To find which of 14 crystals of space group P3m1 reaches a minimum direct gap of 1.485 eV (within 0.090 eV), I calculated candidates one after the other using PBEsol in SIESTA 5.4.2. These calculations start from structures that had already been relaxed with LDA. The mean atomic mass was already known for every candidate, as listed below.

| candidate | mean atomic mass (u) |
|---|---|
| TiSi7C8 | 21.3 |
| HfSi7C8 | 29.4 |
| GaInN2 | 53.1 |
| SnC | 65.4 |
| In3AsP2 | 80.2 |
| ZrHfTiO6 | 46.0 |
| InBN2 | 38.4 |
| Ga3AlN4 | 36.5 |
| Al5BPN5 | 20.6 |
| HfC | 95.3 |
| AlGa2N3 | 34.7 |
| SiC | 20.0 |
| ZrSi7C8 | 24.0 |
| HfTiGeO6 | 43.9 |

For crystals of space group P3m1, previous results suggest that the mean atomic mass and the minimum direct gap mostly move in opposite directions. Candidates with a higher mean atomic mass should therefore have a smaller minimum direct gap, and I chose on that basis.

I started with HfSi7C8, which gave 1.224 eV.

The value was below the target. Going to a lower mean atomic mass meant TiSi7C8, at 21.3 u, which gave 1.462 eV.

That matches the target of 1.485 eV, so the search among the crystals ended here after two runs.